Finding the biaxial strain in the (001) plane that gives ZnTe (zinc blende) the phonon-limited hole mobility at 300 K normal to the strained plane I want

To find the biaxial strain in the (001) plane at which ZnTe (zinc blende) has a phonon-limited hole mobility at 300 K normal to the strained plane of 224.6 cm²/(V s) (within 6.0 cm²/(V s)), I ran a series of PBEsol calculations with Quantum ESPRESSO. For the mobility, the bands were fitted to HSE06 in VASP, and the electron–phonon couplings come from a GGA in Quantum ESPRESSO. Keep in mind that the available settings are limited to -3.6, -2.4, -1.2 and 0 %.

The first run, at 0 %, gives 167.5 cm²/(V s).

The first run used the setting at the very end of the range, and its result was too low, so the search continued with the settings on the only side left, beginning with −2.4 %. It gave 227.5 cm²/(V s).

The result is within the tolerance, which ends the search after two runs.